Calculations with PBE0@PBE in GPAW were used to establish the biaxial strain in the (001) plane at which YIn2N3 (C2/c) attained a minimum direct gap of 2.713 eV, with a tolerance of 0.020 eV. Before the properties were calculated, each structure had been relaxed at the r2SCAN level. The grid of settings comprised -4.5, -3, -1.5 and 0 % only.

The search began at −4.5 %, where the value was 2.885 eV.

Since the result from the extreme setting used first was too high, all remaining candidates lay on one side of it. The run with −1.5 % followed and yielded 2.714 eV. This was within the tolerance, and the search ended.